### Finding the biaxial strain in the (0001) plane at which HfSiC2 (R3m) reaches a set volume per atom

The task is to find the biaxial strain in the (0001) plane at which HfSiC2 (R3m) has a volume per atom of 12.5 Å³, within 0.1 Å³. The runs use PET-MAD-S 1.6+D3(BJ) in UPET 0.3.1. Runs can be done only at -2, -1, 0, +1 and +2 %.

The first run, at 0 %, gives 13.0 Å³.

So far the result is too high, and stretching a crystal usually gives it more volume. This points to −2 % as the next setting. It gives 12.6 Å³. Here the result meets the target of 12.5 Å³ within the tolerance, and the search is finished.